For InN (zinc blende), the task is to find the thickness of a film with (110) faces at which the minimum direct gap equals 0.477 eV to within 0.010 eV. The runs below are PBE calculations done in GPAW. Note the two steps: the structures were relaxed with PBEsol, and the properties were calculated afterwards with a different method. The runs can only be made at the following settings: 5.3, 7.1, 8.8 and 10.6 Å.

We start at 5.3 Å. This gives 0.755 eV. The first run was made at an extreme setting, and the result was above the target. This leaves settings on one side only. We therefore try 7.1 Å next and obtain 0.671 eV. That step was in the right direction, but short of the target. A run further on, at 8.8 Å, gives 0.527 eV. We are closer now, but not yet there. Going further in the same direction, to 10.6 Å, yields 0.471 eV. Since this is close enough to 0.477 eV, the search is complete.